**Search for a given density among crystals that contain hafnium**

Among 13 crystals that contain hafnium, the one sought has a density of 11.59 g/cm³, allowing 0.30 g/cm³. Its density is obtained candidate by candidate with SevenNet-0 in SevenNet.

Below, the candidates appear with their mean atomic mass, which is known in advance.

| candidate | structure | mean atomic mass (u) |
|---|---|---|
| HfO | P-62m | 97 |
| Na2Hf3Cl8 | R-3m | 67 |
| HfSiSn2O8 | P2 | 48 |
| BaSrHfTiO6 | F-43m | 55 |
| HfTi2Nb2N5 | R3m | 53 |
| HfMoN2 | P4/mmm | 76 |
| HfSiO4 | P-42_1m | 45 |
| Hf3SnO8 | Amm2 | 65 |
| HfCdCu2O4 | I4mm | 60 |
| ScHfC2 | R-3m | 62 |
| Hf3Al3C5 | P6_3/mmc | 61 |
| ZrHfWN3 | Imm2 | 83 |
| Hf2NO | R-3m | 97 |

Within crystals that contain hafnium, earlier results link a higher mean atomic mass to a higher density in most cases, which guides the choice of candidates.

The first candidate is HfO, with a density of 13.01 g/cm³. With the result too high, ZrHfWN3 is chosen for its lower mean atomic mass of 83 u. It returns 12.03 g/cm³. The last two points, taken on a straight line, suggest a mean atomic mass of about 77 u. The best remaining match is HfMoN2, with 76 u, and its result is 11.44 g/cm³. This crystal matches the target of 11.59 g/cm³ and is the one that was looked for. The search ends after three runs.